We seek a crystal with a band gap of 1.01 eV, within 0.04 eV, among 8 crystals of space group Imm2. Each candidate is calculated in turn with r2SCANh, using VASP. The geometries used here come from an earlier relaxation with r2SCAN. The table below lists the candidates together with their mean atomic mass, which is already known.

| candidate | mean atomic mass (u) |
|---|---|
| AlIn4As4P | 82 |
| Cd3SeS2 | 80 |
| Ga2SeS2 | 57 |
| Ga3SbAs2 | 80 |
| AlGa4As4P | 64 |
| In2SeS2 | 75 |
| Al2SeS2 | 39 |
| Al3SbAs2 | 59 |

Earlier results for crystals of space group Imm2 show that the mean atomic mass and the band gap mostly move in opposite directions. This trend guides the choice of candidates.

The first candidate is Al2SeS2. Its band gap comes out as 2.23 eV. This result is too high. A crystal with a higher mean atomic mass is taken next. This is Cd3SeS2, with a mean atomic mass of 80 u, and it gives 1.89 eV. The target lies below this value. The next crystal should have a higher mean atomic mass, and AlIn4As4P, at 82 u, is chosen. Its result is 1.03 eV. It meets the target of 1.01 eV within the tolerance. The search ends after three runs.